Here the aim is to find, among 10 crystals that contain aluminium, one with a band gap of 2.211 eV, within 0.100 eV. The calculations use PBE in GPAW 26.7.0 and cover one candidate at a time. The geometry of each crystal was relaxed beforehand, using PBEsol. The mean atomic mass is already known for all candidates. It is given in the table below.

```
candidate,mean atomic mass (u)
AlGa2N3 (I-4m2),34.74
Al2CoCu (P3m1),44.11
Al8CoCu2Ru (I4/mmm),41.91
Al4GaInN6 (P1),31.38
Al2CuRu (P4/mmm),54.64
AlGaIn4N6 (P3m1),53.34
AlIn3O6 (Cm),46.74
Al2InN3 (I-4m2),35.13
AlGaAsN (P3m1),46.41
Al4NiRh2Ir (Pmm2),70.58
```

Earlier work on crystals that contain aluminium gives a rule. A higher mean atomic mass mostly means a smaller band gap. The search follows this rule.

1. The search begins with Al2CuRu, which gives 0.000 eV.
2. The value is too low. So the search moves to a lower mean atomic mass. The next candidate is Al4GaInN6 (31.38 u), which gives 2.670 eV.
3. On a straight line through the last two points, the target lies at a mean atomic mass of about 35.38 u. Al2InN3, with 35.13 u, is nearest among those left. Its result is 1.770 eV.
4. A straight line through the last two results puts the target at a mean atomic mass of about 33.29 u. Of the candidates left, AlGa2N3 comes nearest, at 34.74 u. It gives 2.540 eV.

The wanted mean atomic mass lies between 34.74 u and 35.13 u, judging by the results and the rule that guided the search. No untried candidate falls in this range. The search therefore ends here, after four runs. The closest value was 2.540 eV, for AlGa2N3.